For Li2TaNbO6 (R-3), we search for the pressure that gives a lattice parameter a of 5.150 Å within 0.005 Å, calculating each setting with PET-OMat-S+D3(BJ) in UPET. Keep in mind that calculations are available only at 0, 2, 4 and 8 GPa, so the answer has to be one of these settings.

The calculation at 0 GPa comes out at 5.178 Å. So far the result is too high. Recall that pressure usually shortens the lattice parameters. Following that, we try 2 GPa next and obtain 5.153 Å. That is close enough to the target of 5.150 Å, and the search ends after two runs.